In search of the right share of Hf replaced by Nb: the mean nearest-neighbour distance of HfTe2 (CdI2 type)

For HfTe2 (CdI2 type), I searched for the share of Hf replaced by Nb that sets its mean nearest-neighbour distance to 2.879 Å, within 0.004 Å, using r2SCAN+D3(BJ) in VASP 6.6.1. Only the following settings could be computed: 0, 33.3, 66.7 and 100 %.

At 100 %, the result is 2.795 Å. Because I had started at an extreme setting and fallen short, there was only one direction left to go. I moved to 66.7 % and obtained 2.815 Å. The direction was right, the distance too short. At 0 %, further on, I get 2.878 Å. That result lies within the tolerance, so three runs were all it took.